Aim: the pressure that brings the mean nearest-neighbour distance of Nb (bcc) to 2.77 Å, within 0.01 Å. Method: PBEsol in ABINIT 10.8.3. The set of settings I can compute is fixed to 0, 5, 10, 15 and 20 GPa, and no other setting can be checked.

At 0 GPa, the first calculation yields 2.83 Å. So far the value is too high. It is known that pressure usually brings the atoms closer together. I therefore choose 5 GPa as the next setting and obtain 2.81 Å. A straight line through the last two runs reaches the target at about 15.0 GPa. The nearest available setting is 15 GPa, which gives 2.77 Å. That meets the target of 2.77 Å within the tolerance, and the search ends after three runs.